## Finding the strain along [1-100] under uniaxial stress at which MgCdS2 (P3m1) has the desired volume per atom

For MgCdS2 (P3m1), the strain along [1-100] under uniaxial stress is sought at which the volume per atom equals 23.958 Å³ to within 0.007 Å³. The calculations use r2SCAN in VASP 6.6.1. The available settings are limited to -1, -0.5, 0, +0.5 and +1 %, and no runs can be made at other values.

The search begins at 0 %, with a result of 24.011 Å³. It is known that stretching a crystal usually gives it more volume. With the current value too high, this points to -0.5 % as the next setting, which gives 23.981 Å³.

Drawing a straight line through the last two results places the target at about -0.88 %. The run is made at -1 %, the nearest setting, and gives 23.944 Å³. Neither -1 % nor -0.5 % gives a result within the tolerance, although the target of 23.958 Å³ lies between them and no setting exists between the two. Of these, -1 % is closer, with 23.944 Å³. By a straight line between the two results, the target would be reached at about -0.81 %.